Here, 10 crystals with the wurtzite structure are candidates, and the task is to find one whose effective hole mass is 0.19 mₑ, within 0.02 mₑ. Effective hole mass is calculated for each in turn with PBE in GPAW. From earlier calculations, the minimum direct gap is known for every candidate:

```
candidate  minimum direct gap (eV)
AlSb                          0.96
CdS                           1.10
ZnO                           0.73
AlAs                          1.68
ZnS                           2.08
BP                            2.74
SiC                           3.94
BN                            8.24
CdSe                          0.53
AlP                           2.34
```

Earlier results for crystals with the wurtzite structure show that those with a larger minimum direct gap mostly have a larger effective hole mass, and this guides the choice. The search begins with AlP, which gives 0.44 mₑ. ZnO follows, as its minimum direct gap of 0.73 eV is smaller and the last result was too high. The result is 0.41 mₑ. Too high. Next comes CdSe, whose minimum direct gap is smaller at 0.53 eV, and it gives 0.18 mₑ. This is within the tolerance of the target, so this crystal is the one sought.